## The volume per atom of crystals that contain lanthanum: locating a target value

Which of the 13 crystals that contain lanthanum has a volume per atom of 22.94 Å³? A result within 0.70 Å³ is accepted, and the volume per atom is obtained for each candidate separately from PBEsol+D3(BJ) calculations in VASP 6.6.1.

The search is guided by the mean atomic mass, which is known for each candidate and given in the table below.

| candidate | structure | mean atomic mass (u) |
|---|---|---|
| LaBiSe2O | P4/nmm | 104 |
| LaRh3B2 | P6/mmm | 78 |
| LaRu2 | cubic Laves | 114 |
| La2O3 | P6/mmm | 65 |
| LaSb | rock salt | 130 |
| LaC2 | I4/mmm | 54 |
| LaH3 | Fm-3m | 35 |
| LaTe | rock salt | 133 |
| LaRh3C | Pm-3m | 92 |
| LaIn | CsCl type | 127 |
| La2O3 | P-3m1 | 65 |
| LaI | NiAs type | 133 |
| LaHg | CsCl type | 170 |

Earlier results for crystals that contain lanthanum show a tendency for a higher mean atomic mass to go with a larger volume per atom, and this tendency guides the search.

A first calculation is made for LaSb, giving 32.21 Å³.

As the result is too high, LaRh3B2 is taken next, its mean atomic mass of 78 u being lower. The calculation gives 13.00 Å³.

A straight-line estimate gives a mean atomic mass of approximately 105 u for the target. Of the candidates left, LaBiSe2O lies nearest, at 104 u, and a value of 23.41 Å³ is found.

This crystal meets the target within the tolerance, and no further candidates are examined after three runs.